For CdTe (zinc blende), we seek the shear strain between [110] and [001] that yields a minimum direct gap of 1.31 eV to within 0.01 eV, by means of HSE06@PBE calculations in GPAW. All structures had been optimised with PBEsol before the present calculations. No settings other than 0, +1.5, +3 and +4.5 % were included in the calculations.

The first calculation, at +1.5 %, gives 1.42 eV. With the result too high and only one point available, the trend cannot be inferred, so we also calculate at 0 %, obtaining 1.46 eV. The last two runs, joined by a straight line, indicate a setting of about +5.6 %. The nearest available choice is +4.5 %, returning 1.32 eV. Agreement with 1.31 eV is thus achieved within the tolerance, concluding the search after three runs.